Which of 8 crystals that contain barium has a density of states near the Fermi level of 0.383 states/eV per atom, within 0.010 states/eV per atom? We calculate the density of states near the Fermi level one candidate at a time with LDA in GPAW 26.7.0. We take the structures from an earlier relaxation with r2SCAN.

Below, each candidate comes with its known mean atomic mass.

```
candidate   structure  mean atomic mass (u)
BaCaPd4Sb4     I4/mmm                109.01
BaSrNb2O6      P4/mmm                 50.68
BaCaPd4As4     I4/mmm                 90.28
BaCaPd4Bi4     I4/mmm                143.90
Ba3SnO4        I4/mmm                 74.34
BaZn2Ni           R3m                 81.70
BaCaPd4P4      I4/mmm                 72.70
Ba2ZnWS6        Fm-3m                 71.62
```

Among crystals that contain barium, a higher mean atomic mass mostly goes with a higher density of states near the Fermi level, according to earlier results. This guides which candidate we try. The first candidate is BaCaPd4Bi4, and its density of states near the Fermi level comes out as 0.541 states/eV per atom. The result is too high. Next comes BaCaPd4Sb4, whose mean atomic mass is lower at 109.01 u, and it yields 0.387 states/eV per atom. This crystal meets the target of 0.383 states/eV per atom, so the search ends after two runs.